Si7Ge4Sn3 (Cm): share of Ge replaced by C required for a given lattice parameter c

This search determined the share of Ge replaced by C at which the lattice parameter c of Si7Ge4Sn3 (Cm) equalled 8.990 Å within 0.050 Å, using PBE in VASP 6.6.1. Calculations could be carried out only at 0, 25, 50 and 75 %.

A first calculation at 25 % yielded 9.714 Å. The result was too high, and by itself it could not show the direction to take. A run at 50 % followed and gave 9.301 Å. A straight line through the last two runs reached the target at about 69 %. The nearest available setting, 75 %, gave 8.966 Å. This lay within the tolerance, and no further settings were tried.